## Selecting from crystals of space group R3m that contain sulfur by maximum zone-centre phonon frequency without LO shift

We search among 11 crystals of space group R3m that contain sulfur for one with a maximum zone-centre phonon frequency without LO shift of 228.6 cm⁻¹ within 10.0 cm⁻¹, computing one candidate at a time with PET-OMat-S+D3(BJ) in UPET 0.3.1.

The following table gives the known mean atomic mass of each candidate:

| candidate | mean atomic mass (u) |
|---|---|
| ZnBe3Te2S2 | 51.47 |
| InSbTe2S | 104.77 |
| Zn3HgSeS3 | 71.49 |
| In4Se3S | 91.03 |
| Ga4Se3S | 68.48 |
| Mg5TeSe2S2 | 47.12 |
| Al4Se3S | 47.11 |
| Zn7Se2S5 | 55.42 |
| SbAsTe2S | 96.79 |
| GaSbTe2S | 95.75 |
| MoTeS | 85.20 |

Among crystals of space group R3m that contain sulfur, a higher mean atomic mass has mostly gone together with a lower maximum zone-centre phonon frequency without LO shift in earlier results, and the search makes use of this.

The search opens with Mg5TeSe2S2. Its maximum zone-centre phonon frequency without LO shift is 379.6 cm⁻¹.

To lower the result, we pick Zn3HgSeS3, whose mean atomic mass is higher at 71.49 u. The calculation gives 301.3 cm⁻¹.

A straight line through the last two results puts the target at a mean atomic mass of about 94.12 u. Among the remaining candidates GaSbTe2S comes nearest (95.75 u), and it gives 224.2 cm⁻¹.

The value meets the target of 228.6 cm⁻¹ within the tolerance, so this crystal is the one we want.